## The band gap of W3MoS8 (Imm2) as a function of pressure

At which pressure does the band gap of W3MoS8 (Imm2) come to 0.947 eV, to within 0.020 eV? This question is addressed through r2SCAN+rVV10 calculations carried out in VASP 6.6.1. Calculations can be carried out only at the following settings: 0, 2, 4 and 8 GPa.

The initial run was made at 0 GPa and produced 1.071 eV.
The first run used the setting at one end of the range, and its value came out too high. That leaves only the settings on one side, so 4 GPa is tried next. It gives 0.841 eV.
A linear estimate from the last two results places the target at about 2.2 GPa. The run was made at 2 GPa, the closest setting available, and yielded 0.943 eV.
The search is therefore complete, having required three runs in total.